The runs below search 10 crystals of space group R3m that contain sulfur for one with a Grüneisen parameter of 0.65, within 0.04. Candidates are taken in turn, and each is calculated with PET-OMAD-S in UPET.

The following table lists the candidates together with their shear modulus, which earlier calculations had already provided.

\begin{tabular}{lr}
\hline
candidate & shear modulus (GPa) \\
\hline
ZnCdSeS & 21.91 \\
SnPbSeS & 24.40 \\
CdZnS2 & 23.78 \\
Zn2TeS & 25.29 \\
MgCdS2 & 16.90 \\
GeSnSeS & 25.87 \\
NiS & 62.64 \\
BeHgS2 & 29.99 \\
ZnBeS2 & 44.05 \\
MgHgS2 & 15.23 \\
\hline
\end{tabular}

The choice of candidates followed a trend seen in earlier results for crystals of space group R3m that contain sulfur, where a higher shear modulus mostly comes with a larger Grüneisen parameter.

The search begins with GeSnSeS, and the calculation gives 1.53. Since the value lies above the target, the search moves to a lower shear modulus and takes MgHgS2 (15.23 GPa), which yields 0.15. A linear estimate from the last two results suggests a shear modulus of about 19.09 GPa. Among the crystals not yet calculated, MgCdS2 is the closest, at 16.90 GPa, and its result is 0.55. Since the value lies below the target, the search moves to a higher shear modulus and takes CdZnS2 (23.78 GPa), which yields 0.64. This crystal is therefore the one the search was looking for, found after four runs.